The transverse speed of sound of 11 crystals that contain barium is to be calculated with PET-MAD-S 1.6 in UPET, one candidate at a time, until one meets 2.1 km/s within 0.1 km/s.

For each candidate, the mean atomic mass is already available, as shown in the following table.

```
candidate          mean atomic mass (u)
BaSrSn6 (Fm-3m)                   117.2
BaSbH (R3m)                        86.7
BaPtSn (P2_13)                    150.4
RbBaI3 (Pnma)                     120.7
BaClF (P4/nmm)                     63.9
BaCaW2O8 (I-4)                     56.1
BaI2 (fluorite)                   130.4
BaSr2Pt3Sb3 (R32)                 140.3
Ba4P2ClF (C2/m)                    83.2
Ba4CdSnAs4 (Cm)                   108.0
Ba2VSbN4 (P4mm)                    62.9
```

Earlier results for crystals that contain barium show that those with a higher mean atomic mass mostly have a lower transverse speed of sound, and this guided the choice of candidates.

1. The first calculation, for RbBaI3, yields 1.2 km/s.
2. To raise the result, we choose a crystal with a lower mean atomic mass, BaCaW2O8 at 56.1 u, which gives 2.2 km/s.

Since this result lies within the tolerance, the crystal is the one sought, and no further candidates were needed.